The question is this. At which biaxial strain in the (010) plane does the in-plane stress of In3Ag3SnSb (Pm) reach 0.490 GPa, within 0.100 GPa? We answer it with calculations using PET-OMAD-S in UPET 0.3.1. The available settings are limited to -2.4, -1.2, +1.2 and +2.4 %. Other settings cannot be computed.

At +2.4 %, the starting point, the value comes out as 0.791 GPa.

Here the result is too high. Since more stretching needs more tensile stress, we can tell where to look rather than guess. The next run uses +1.2 %, and it yields 0.493 GPa.

The result lies within the tolerance, so no further runs are needed.